Which thickness of a film with (111) faces brings the density of states near the Fermi level of Mg2Sc6O (Fm-3m) to 0.981 states/eV per atom? We accept results within 0.010 states/eV per atom. Each run is done with the unnamed code at the r2SCAN level. Runs can be done at 5.2, 10.4, 15.6 and 20.8 Å and nowhere else. Any answer has to come from one of these settings.

Starting point: 15.6 Å. This gives 0.951 states/eV per atom.

Too low so far. We do not yet know which way to move, so we test 10.4 Å. This gives 0.987 states/eV per atom. This matches 0.981 states/eV per atom within the tolerance. No further runs are needed.